### The thickness of a film with (100) faces at which SiO2 (rutile) reaches a target mean nearest-neighbour distance

At which thickness of a film with (100) faces does the mean nearest-neighbour distance of SiO2 (rutile) come to 1.7606 Å, within 0.0020 Å? I answered this with calculations using MACE-MPA-0 in MACE. Only 4.2, 8.5, 12.7 and 16.9 Å can be used as settings.

The first run, at 4.2 Å, gives 1.7093 Å.

The value from the first run, taken at an end of the range, was too low. The settings left to try all lie on the same side of it. Of these, 12.7 Å is next, with a result of 1.7599 Å.

That is close enough to the target of 1.7606 Å, and no further runs were needed.